We calculate the band gap of 13 crystals that contain indium one by one with r2SCAN+D4 in VASP until one reaches 0.336 eV within 0.070 eV. Before these calculations, the crystal structures are relaxed with PBE. Each candidate comes with a known mean atomic mass, collected in the table below.

```json
[
  {"candidate": "MgAlInO4 (R3m)", "mean atomic mass (u)": 33},
  {"candidate": "AlGaIn2Sb4 (R3m)", "mean atomic mass (u)": 102},
  {"candidate": "InAlSb2 (R-3m)", "mean atomic mass (u)": 96},
  {"candidate": "In2AsP (P-4m2)", "mean atomic mass (u)": 84},
  {"candidate": "In7CCl12 (R-3)", "mean atomic mass (u)": 62},
  {"candidate": "AlIn (P4/mmm)", "mean atomic mass (u)": 71},
  {"candidate": "GaIn3O6 (R32)", "mean atomic mass (u)": 51},
  {"candidate": "GaInAsP (P3m1)", "mean atomic mass (u)": 73},
  {"candidate": "In4Sb3As (Amm2)", "mean atomic mass (u)": 112},
  {"candidate": "GaInP2 (R3m)", "mean atomic mass (u)": 62},
  {"candidate": "GaInBi2O6 (P-6m2)", "mean atomic mass (u)": 70},
  {"candidate": "In4AsP3 (P-43m)", "mean atomic mass (u)": 78},
  {"candidate": "InBSb2 (P-4m2)", "mean atomic mass (u)": 92}
]
```

Among crystals that contain indium, a higher mean atomic mass mostly goes with a smaller band gap, according to earlier results. The search uses this to pick the next candidate.

1. For the first candidate, MgAlInO4, the calculation yields 3.065 eV.
2. This is too high, so we turn to a crystal with a higher mean atomic mass: InAlSb2, with 96 u, which gives 0.000 eV.
3. A linear estimate from the last two results places the target near a mean atomic mass of 89 u. The nearest remaining candidate is InBSb2 (92 u), which yields 0.000 eV.
4. The value falls short of the target, so we move to In2AsP, whose mean atomic mass of 84 u is lower. It gives 0.321 eV.

The value lies within the tolerance, so this is the crystal in question and no further candidates need checking.